The target is a volume per atom of 23.64 Å³, with a tolerance of 0.80 Å³. There are 14 crystals of space group I-4m2 to choose from. Each volume per atom comes from a WC calculation in SIESTA.

The table below gives the known mean atomic mass of every candidate.

| candidate | mean atomic mass (u) |
|---|---|
| MgCu2SeS2 | 49 |
| GeSb2S4 | 63 |
| MnFePd2 | 81 |
| GeBi2Te2Se2 | 129 |
| AlGa2As3 | 65 |
| GaGeBiS4 | 69 |
| HfTiSi2O8 | 34 |
| Zn5Se4S | 67 |
| HfTiSiGeO8 | 38 |
| GaGeBiTe4 | 123 |
| In3SbN2 | 82 |
| GaGeBiSe4 | 95 |
| BaGaCuP2 | 67 |
| GeSb2Se4 | 90 |

For crystals of space group I-4m2, earlier data link mean atomic mass and volume per atom. A higher mean atomic mass mostly comes with a larger volume per atom. The search follows this link.

The first crystal tried is MgCu2SeS2, with a volume per atom of 20.06 Å³.

The last result is too low. A higher mean atomic mass should help, so AlGa2As3 (65 u) is calculated. It gives 23.15 Å³.

The result is within the tolerance of the target. This crystal is the answer, found after two runs.